Goal: a mean nearest-neighbour distance of 2.156 Å for K2MgCrF6 (I4/mmm), within 0.005 Å, by varying the pressure. All runs use CHGNet 0.3.0 in the chgnet package. Only the settings 0, 2.5, 5 and 10 GPa are available for runs.

The first run, at 0 GPa, gives 2.191 Å. The current value is too high. Since pressure usually brings the atoms closer together, the next run uses 2.5 GPa, which gives 2.168 Å. The last step moved toward the target without reaching it. At 5 GPa, further on, the result is 2.143 Å. The search ends without a match: the results for 2.5 GPa and 5 GPa, adjacent settings, lie on either side of 2.156 Å, yet both miss the tolerance. 2.5 GPa comes closest, giving 2.168 Å. Interpolating linearly between them gives about 3.7 GPa.